Searching among crystals that contain mercury for a prescribed effective hole mass

We search 8 crystals that contain mercury for one with an effective hole mass of 0.450 mₑ to within 0.050 mₑ, computing each candidate in turn with TASK in VASP. All structures had been relaxed with PBEsol prior to these calculations.

Earlier calculations give the band gap of each candidate:

```
candidate	band gap (eV)
CaMg2Hg3O6 (C2/m)	3.17
GaCuHg2Te4 (I-4)	0.37
GaInHgTe4 (I-4)	1.50
LiGaHg2Te4 (I-4)	1.35
GaAgHg2Te4 (I-4)	0.38
ZnHgSeS (P3m1)	1.33
Tl2HgSiTe4 (I-42m)	0.98
Ca2MgHg3O6 (C2/m)	3.34
```

Earlier results for crystals that contain mercury show that a larger band gap mostly goes with a larger effective hole mass, which guides the choice of candidates. We start with GaCuHg2Te4, which gives 0.088 mₑ. Since the value lies below the target, we choose Tl2HgSiTe4, a crystal with a larger band gap (0.98 eV). It returns 0.483 mₑ. No further candidates need to be examined, since this crystal meets the tolerance.